Question: at which pressure does the volume per atom of MnCo2Si (Heusler) reach 10.63 Å³, within 0.02 Å³? We answer this with MACE-MPA-0 calculations in MACE. The list of possible settings is fixed: 0, 2.5, 5 and 7.5 GPa. Runs at other settings are not possible.

The first run, at 2.5 GPa, gives 10.87 Å³. The last result is too high. The relevant physics is that pressure lowers the volume per atom. 5 GPa lies on the side this suggests. Its result is 10.74 Å³. A straight line through the last two runs reaches the target at about 7.1 GPa. The nearest available setting is 7.5 GPa, which gives 10.62 Å³. The result falls within the tolerance. The search is done, with three runs in total.

Below is a record of each run. The first row is the first run made.

```
pressure (GPa)	volume per atom (Å³)
2.5	10.87
5	10.74
7.5	10.62
```